## Screening crystals that contain tantalum for a target mean nearest-neighbour distance

We search 14 crystals that contain tantalum for one with a mean nearest-neighbour distance of 2.186 Å (to within 0.030 Å), calculating candidates one by one with MACE-MPA-0 in MACE.

For all candidates, the mean atomic mass is known in advance:

\begin{tabular}{lr}
\hline
candidate & mean atomic mass (u) \\
\hline
TaNbO4 (Cmmm) & 56.3 \\
TaAg3 (Fm-3m) & 126.1 \\
Ca2TaFeO6 (P4/mmm) & 41.3 \\
ZrTaSi (Ima2) & 100.1 \\
TiTaN (P4/nmm) & 80.9 \\
ZrTiTa2O8 (Pmm2) & 52.4 \\
TaCrO4 (I-4m2) & 49.5 \\
TaNb2N3 (P-3m1) & 68.1 \\
Sr2ZrTaO6 (P4/mmm) & 54.3 \\
Ta2Nb2C3 (R3m) & 83.4 \\
ZrTa2Si3 (P-3m1) & 89.6 \\
La3YTa2Nb2O16 (C2) & 54.6 \\
LiTa2AgO6 (R-3) & 57.3 \\
LaTaO4 (P2\_1/c) & 64.0 \\
\hline
\end{tabular}

Among crystals that contain tantalum, a higher mean atomic mass has mostly gone with a larger mean nearest-neighbour distance in earlier results. We use this to pick candidates.

1. We start with TiTaN, which gives 2.131 Å.
2. The result is below the target. Next is Ta2Nb2C3, with a higher mean atomic mass of 83.4 u, giving 2.197 Å.

This crystal is the one we were looking for, and the search ends here after two runs.